Finding the strain along [001] under uniaxial stress that gives W3MoSi8 (P2/m) a target density

The question is at which strain along [001] under uniaxial stress the density of W3MoSi8 (P2/m) reaches 8.937 g/cm³, within 0.008 g/cm³. I answered it with PBEsol calculations in VASP 6.6.1. The choice is limited to 0, +0.8, +1.6 and +2.4 %, so any answer has to be one of those.

A first calculation at 0 % comes out at 9.034 g/cm³. At this point the result is too high. The physics helps here: stretching a crystal usually lowers its density. So +0.8 % is the sensible next step, and it returns 8.983 g/cm³.

Drawing a straight line through the last two points puts the target near +1.52 %. The closest setting I can use is +1.6 %, and it gives 8.933 g/cm³. That meets the target within the tolerance, and the search ends here.